### Biaxial strain in the (001) plane required for a target volume per atom in Zr3HfO8 (P-4m2)

This memo describes a search for the biaxial strain in the (001) plane at which Zr3HfO8 (P-4m2) has a volume per atom of 10.72 Å³, within 0.04 Å³. Each run is a calculation with PBE in VASP 6.6.1. Calculations can be run only at the following settings: -4.5, -3, -1.5 and 0 %.

Starting at 0 %, the calculation gives 11.47 Å³. So far the result is too high. It is known that stretching a crystal usually gives it more volume, and this points to -3 % as the next setting. That run gives 10.96 Å³. A linear estimate from the last two runs puts the target at about -4.4 %. We run the nearest available setting, -4.5 %, and get 10.74 Å³. This meets the tolerance, and no further runs are needed.